Calculations with optB88-vdW in CP2K are used to find, among 10 crystals of the CdI2 type, one whose elastic constant C11 equals 118.0 GPa within 4.0 GPa. One candidate is calculated at a time. Values of volume per atom from earlier calculations are available for all candidates and are shown here.

| candidate | volume per atom (Å³) |
|---|---|
| SiS2 | 18.4 |
| SnS2 | 23.5 |
| TiSe2 | 22.5 |
| LiAu2 | 16.5 |
| SiO2 | 9.3 |
| SiSe2 | 22.4 |
| PtS2 | 18.8 |
| SnSe2 | 27.3 |
| HfTe2 | 31.8 |
| ZrSe2 | 26.1 |

For crystals of the CdI2 type, earlier results indicate that volume per atom and elastic constant C11 mostly move in opposite directions. Candidates with a larger volume per atom are therefore expected to have a lower elastic constant C11.

SiO2 is taken first. Its elastic constant C11 comes out as 506.4 GPa.

As the result exceeds the target, the next candidate should have a larger volume per atom. SnSe2, with 27.3 Å³, yields 92.9 GPa.

A straight line through the last two results puts the target at a volume per atom of about 26.2 Å³. Of the remaining candidates, ZrSe2 comes nearest (26.1 Å³) and gives 111.3 GPa.

This result is too low. A crystal with a smaller volume per atom is therefore next. This is SnS2, with a volume per atom of 23.5 Å³. It gives 117.3 GPa.

As the result falls within the tolerance, this crystal is the one the search was for.